I want the biaxial strain in the (0001) plane that brings the density of AlInBi2 (R3m) to 6.734 g/cm³, within 0.010 g/cm³, and I find it through PBEsol calculations in VASP 6.6.1. In this workflow I am limited to the settings -0.8, 0, +0.8 and +1.6 %.

The first run, at +0.8 %, gives 6.592 g/cm³.

At this point the result was too low. It is known that stretching a crystal usually lowers its density, so the next run used 0 % and gave 6.660 g/cm³.

A linear estimate from the last two runs puts the target near -0.87 %, so I run at -0.8 %, the closest setting available. It gives 6.730 g/cm³.

So the answer is -0.8 %, with 6.730 g/cm³, found in three runs.